The task is to pick, from 8 crystals of space group Fm-3m, one with a maximum zone-centre phonon frequency without LO shift of 823.25 cm⁻¹, allowing 9.00 cm⁻¹ either way. The maximum zone-centre phonon frequency without LO shift of each candidate is calculated with PBEsol in Quantum ESPRESSO 7.5, one at a time. The table below lists the volume per atom for each candidate, taken from earlier calculations.

```
candidate  volume per atom (Å³)
K2NiF6                   14.577
Ba2MgTeO6                13.412
Cs2NiF6                  19.215
Rb2PdF6                  17.417
Na2LiAlH6                 9.652
ZrTiPb2O6                13.031
Rb2NiF6                  16.530
Li3Pb                    18.086
```

Earlier results for crystals of space group Fm-3m show that those with a larger volume per atom mostly have a lower maximum zone-centre phonon frequency without LO shift. We used this to guide our choice of candidates. We start with Li3Pb. Its maximum zone-centre phonon frequency without LO shift is 343.17 cm⁻¹. This is too low, so we next take a crystal with a smaller volume per atom: K2NiF6, whose volume per atom is 14.577 Å³. It gives 643.13 cm⁻¹. A straight line through the last two results puts the target at a volume per atom of about 12.470 Å³. Of the candidates left, ZrTiPb2O6 comes nearest, with 13.031 Å³, and it gives 822.25 cm⁻¹. That matches the target of 823.25 cm⁻¹, and so this crystal is the one sought. The search took three runs in total.